For ZnS (zinc blende), we search for the shear strain between [110] and [001] that gives a minimum direct gap of 2.045 eV, within 0.008 eV. Each run uses PBEsol in GPAW 26.7.0. We pick the answer from 0, +1.5, +3 and +4.5 %, because those are the only settings we can run.

The first run, at +3 %, gives 1.992 eV. The value is too low. With only one run we cannot tell the direction, so a second run at 0 % follows and gives 2.087 eV.

From the last two runs, a linear estimate gives about +1.3 %. The nearest setting we can use is +1.5 %, and it gives 2.042 eV. That is within the tolerance, so no further runs are needed.

Here are all of these runs in one table, in the order we ran them.

| strain (%) | minimum direct gap (eV) |
|---|---|
| 3 | 1.992 |
| 0 | 2.087 |
| 1.5 | 2.042 |